Among 12 crystals of three elements, we look for one with a band gap of 4.93 eV, within 0.20 eV, calculating the band gap with PBE0@PBE in GPAW 26.7.0 for one candidate at a time. Structural relaxation was carried out separately, with r2SCAN, ahead of these calculations. The mean atomic mass of each candidate is already available, as the following table shows.

```
candidate,structure,mean atomic mass (u)
Si3GeO8,P3,23.7
K2PdF4,P4/mmm,37.2
Al2GaAs3,P3m1,58.1
Si3SnO8,C2/m,27.6
MgCd2Te3,Imm2,105.3
La3YO6,Pm,60.2
RbK2Cl3,Immm,45.0
HfSi3O8,Immm,32.6
In6WO12,R-3,56.0
Pb2TeS,Cm,143.5
Y2Br3N,Ibam,71.9
KInS2,R-3m,54.5
```

Earlier results for crystals of three elements show that those with a higher mean atomic mass mostly have a smaller band gap, and we use this to guide the choice among them. We begin with Pb2TeS, whose band gap comes out at 1.61 eV. The value lies below the target, so we move to Y2Br3N, whose lower mean atomic mass of 71.9 u should help. It gives 4.89 eV. That result lies within the tolerance, which makes this crystal the one sought. The search took two runs in total.